Among 13 point defects in crystals that contain magnesium, a crystal is sought whose maximum gap near the Fermi level is 1.9 eV ± 0.1 eV. Candidates are calculated one by one with r2SCAN+rVV10 in the unnamed code.

For each candidate, the distance to the site's neighbours is available from earlier calculations. The values are these:

```
candidate,crystal structure,defect,mean distance to neighbours (Å)
MgZnGeSnO6,R3,"In-doped, cell of 40 atoms",2.10
Mg3N2,P6_3/mmc,"P-doped, cell of 70 atoms",2.47
MgCrF6,R-3,"Fe-doped, cell of 32 atoms",1.85
Mg3Zn2CdO6,P31m,"Cu-doped, cell of 36 atoms",1.96
MgCu2SiS4,Pmn2_1,"Ga-doped, cell of 32 atoms",2.26
Mg2Si,antifluorite,"Al-doped, cell of 48 atoms",2.63
Mg3ZnO4,Pm-3m,"Al-doped, cell of 64 atoms",1.94
Mg2AlAgTe4,I-42m,"Ti-doped, cell of 40 atoms",2.69
Mg2SiO4,spinel,"Sb-doped, cell of 56 atoms",2.30
MgZnCd2S4,P3m1,"Mn-doped, cell of 32 atoms",2.45
BaSr2MgGe2O8,P-3m1,"N-doped, cell of 28 atoms",1.79
Ba2MgAs2,Cmc2_1,"Rb-doped, cell of 30 atoms",3.41
Mg2Zn3O5,R3m,6.67% F,2.15
```

Among point defects in crystals that contain magnesium, a larger distance to the site's neighbours has in earlier results mostly gone with a smaller maximum gap near the Fermi level. The choice of candidates follows this rule.

Starting with Al-doped Mg2Si, the calculated maximum gap near the Fermi level is 0.4 eV.

The result falls short of the target. The next candidate has a smaller distance to the site's neighbours: Al-doped Mg3ZnO4 (1.94 Å), giving 2.9 eV.

A linear estimate gives about 2.22 Å for the distance to the site's neighbours required. Among the candidates not yet calculated, Ga-doped MgCu2SiS4 is closest at 2.26 Å. Its result is 2.2 eV.

A straight line through the last two results puts the target at a distance to the site's neighbours of about 2.40 Å. Of the crystals left, Mn-doped MgZnCd2S4 comes nearest, with 2.45 Å, and gives 1.9 eV.

The tolerance is met, and this crystal is the one looked for. The search took four runs.